This search goes through 11 crystals that contain tin to find a minimum direct gap of 2.88 eV within 0.10 eV. The calculations use r2SCAN in VASP 6.6.1, one candidate at a time. The geometries used here come from an earlier relaxation with PBEsol.

Below, each candidate is listed with its known mean atomic mass.

```
candidate   structure  mean atomic mass (u)
Ge3SnTe4           Pm                105.88
Cs2SnPbCl6       P4/m                 80.44
HfSnS4           Imma                 70.91
GeSn5N8         F-43m                 55.59
Yb2TiSnO6      P4/mmm                 60.87
SnPbO3           P4mm                 74.78
Si4SnC5          P3m1                 29.11
ZnSnSb2         I-42d                106.90
Mg2GeSnO6          Cm                 33.59
Sc2SnPbO6          R3                 51.18
Zr2SnO6            C2                 44.13
```

Earlier results for crystals that contain tin show that those with a higher mean atomic mass mostly have a smaller minimum direct gap. This guides the choice among the candidates. For Mg2GeSnO6, the first candidate, the minimum direct gap is 1.04 eV. This result is too low, so the next candidate should have a lower mean atomic mass. It is Si4SnC5, with a mean atomic mass of 29.11 u, and gives 2.79 eV. This crystal meets the target within the tolerance. The search is complete.